### Looking for a crystal with a chosen mean nearest-neighbour distance among crystals of space group P6_3/mmc

Among 14 crystals of space group P6_3/mmc, I searched for the one whose mean nearest-neighbour distance is 1.9285 Å, with a tolerance of 0.0200 Å. I calculated the mean nearest-neighbour distance for each candidate in turn using rigid-ion Morse in LAMMPS 22 Jul 2025.

The table below lists the mean atomic mass of each candidate, which was already known.

```
candidate  mean atomic mass (u)
SrZrO3                     45.4
LiAlO2                     16.5
Sc2Zn2O5                   33.4
SnO2                       50.2
BaSnO3                     60.8
BaGeO3                     51.6
BaZrO3                     55.3
GeO2                       34.9
AlCuO2                     30.6
SrO                        51.8
TiO2                       26.6
MgO                        20.2
SiO2                       20.0
CuScO2                     35.1
```

I chose the next candidate based on earlier results for crystals of space group P6_3/mmc, where a higher mean atomic mass usually comes with a larger mean nearest-neighbour distance. My first calculation was for GeO2, with a result of 1.7175 Å. This was too low, so I chose a crystal with a higher mean atomic mass next: SrZrO3, whose mean atomic mass is 45.4 u. It gave 2.2126 Å. A straight line through the last two results puts the target at a mean atomic mass of about 39.4 u. Of the candidates left, CuScO2 (35.1 u) comes nearest, and it gave 1.9179 Å. So this is the crystal I was searching for, and I stopped at this point.